The search covers 12 crystals that contain nitrogen, with a target density of states near the Fermi level of 0.485 states/eV per atom and a tolerance of 0.020 states/eV per atom. Calculations are made with PBEsol in the unnamed plane-wave code, one candidate at a time. For each candidate, the mean nearest-neighbour distance from previous calculations is shown in the table below.

```
candidate  structure  mean nearest-neighbour distance (Å)
Ti3SiN2         Amm2                                2.082
ScHfN2          R-3m                                2.235
HfTi4N4         I4/m                                2.054
TaW2CN2           Cm                                2.175
TiMoN            R3m                                2.066
NbMoN2          Pnnm                                2.182
V3N           P6_322                                1.947
HfTi2CN2      I4/mmm                                2.109
VMo3N4         P-6m2                                2.121
VW3N4          P-6m2                                2.136
ZrHfTi2N4       Pmmm                                2.185
Zr2HfCN2      I4/mmm                                2.278
```

The choice is guided by a trend seen in earlier results for crystals that contain nitrogen: as the mean nearest-neighbour distance rises, the density of states near the Fermi level mostly falls. A density of states near the Fermi level of 0.224 states/eV per atom is obtained for ScHfN2, the first candidate. Since the value is too low, VW3N4 is calculated next for its smaller mean nearest-neighbour distance of 2.136 Å. The result is 0.423 states/eV per atom. The linear estimate based on the last two results is a mean nearest-neighbour distance of 2.105 Å. HfTi2CN2, with 2.109 Å, is the closest candidate left, and 0.367 states/eV per atom is obtained. The result for HfTi2CN2 moved away from the target, against the rule of thumb, so the mean nearest-neighbour distance is not all that counts. The search is continued. Since the value is too low, HfTi4N4 is calculated next for its smaller mean nearest-neighbour distance of 2.054 Å. The result is 0.473 states/eV per atom. The search among the crystals ends here, since this one fulfils the condition.